**The biaxial strain in the (0001) plane at which MgScGaO4 (R3m) reaches a given band gap**

Let us ask at what biaxial strain in the (0001) plane the band gap of MgScGaO4 (R3m) equals 5.102 eV, allowing a tolerance of 0.020 eV. The answer comes from calculations with mBJ, made in VASP 6.6.1. The crystal structures had been relaxed beforehand with another method, r2SCAN. For this question the available settings are -1.5, 0, +1.5 and +3 %, and the answer must be drawn from among them.

Starting at 0 %, we find 5.337 eV. This is too high, and a single run does not tell us in which direction to move, so a second run is made at +1.5 %. It gives 5.217 eV. A linear estimate from the last two runs places the target near +2.9 %. We take the nearest available setting, +3 %, and obtain 5.091 eV. The result meets the target of 5.102 eV within the tolerance, which ends the search after three runs.